The question is which of 11 crystals of three elements has a Debye temperature of 281 K, within 10 K. The Debye temperature is calculated for one candidate at a time with PBEsol in VASP 6.6.1.

The following table shows the mean nearest-neighbour distance of the candidates, as obtained in earlier calculations.

```
candidate,structure,mean nearest-neighbour distance (Å)
NbMnO4,Cmmm,1.9522
HgCdTe2,P3m1,2.8171
LuCo3B2,P6/mmm,2.1820
Zn4Se3S,P3m1,2.3940
Ca2ZnAg,Amm2,2.9026
Hf3CN2,P6_322,2.2680
InAlSb2,I-42d,2.7090
SnPb3Se4,Cmmm,3.0146
CdSnO2,P4/mmm,2.4185
Ga2InAs3,P3m1,2.4787
Sc3Al2N5,Immm,2.1056
```

The choice is guided by earlier results for crystals of three elements. In these, crystals with a larger mean nearest-neighbour distance mostly have a lower Debye temperature.

The calculation for Ca2ZnAg, the first candidate, gives 223 K.

Since the value is too low, a smaller mean nearest-neighbour distance is needed. HgCdTe2 has 2.8171 Å and gives 144 K.

The result for HgCdTe2 goes against the guide, so mean nearest-neighbour distance cannot be the only factor. The search continues from here. Since the value is too low, a smaller mean nearest-neighbour distance is needed. InAlSb2 has 2.7090 Å and gives 232 K.

The result is below the target. I turn to a crystal with a smaller mean nearest-neighbour distance, Ga2InAs3 (2.4787 Å), which gives 288 K.

The search is complete after four runs, since this crystal is the one that was looked for.